Screening crystals that contain nitrogen for a target band gap

Which of 12 crystals that contain nitrogen has a band gap of 0.53 eV, within 0.10 eV? We calculated the band gap with PBE+D2 in ABINIT, one candidate at a time. All structures used here were relaxed beforehand with PBE.

The known values of the mean atomic mass for the candidates are given in the following table.

| candidate | mean atomic mass (u) |
|---|---|
| Ge3Sn3N8 (Pm) | 49.0 |
| ScN (zinc blende) | 29.5 |
| GaInN2 (P3m1) | 53.1 |
| InN (zinc blende) | 64.4 |
| ScIn3N4 (P-43m) | 55.7 |
| Si2Ge3SnN8 (Pm) | 36.1 |
| Sc3InN4 (P-43m) | 38.2 |
| LiAlSi2N4 (I-4) | 18.3 |
| GaSbN2 (P3m1) | 54.9 |
| ScGaN2 (P3m1) | 35.7 |
| MgGeN2 (R-3m) | 31.2 |
| GaAlN2 (P3m1) | 31.2 |

The choice of candidates was guided by earlier results for crystals that contain nitrogen, in which a higher mean atomic mass mostly goes with a smaller band gap. For ScGaN2, the first candidate, the calculation yields 2.07 eV. With the value above the target, the search moved to GaSbN2, a crystal with a higher mean atomic mass (54.9 u), which gives 0.22 eV. Fitting a straight line to the last two points, the target corresponds to a mean atomic mass near 51.7 u. GaInN2, at 53.1 u, is the nearest candidate left and yields 0.26 eV. The value lies below the target. The next candidate, Ge3Sn3N8, has a lower mean atomic mass of 49.0 u and gives 0.57 eV. The search concludes with Ge3Sn3N8, whose value of 0.57 eV meets the target after four runs.